**Lattice parameter c of Zn2Ge2AsP3 (C2) and the pressure required for a given value**

The lattice parameter c of Zn2Ge2AsP3 (C2) is to be brought to 5.5412 Å, within 0.0060 Å, by adjusting the pressure. Each run is a MACE-MPA-0 calculation in MACE. Only the settings 0, 1.5, 3, 4.5 and 6 GPa may be used for the runs.

The search begins at 6 GPa, which gives 5.4892 Å. Given that pressure usually shortens the lattice parameters, a value that is too low points towards 4.5 GPa. The run at that setting gives 5.5131 Å. From the last two runs, a linear estimate puts the target at about 2.7 GPa. At 3 GPa, the nearest setting to this, the result is 5.5396 Å. The result meets the target within the tolerance, and the search stops here, after three runs.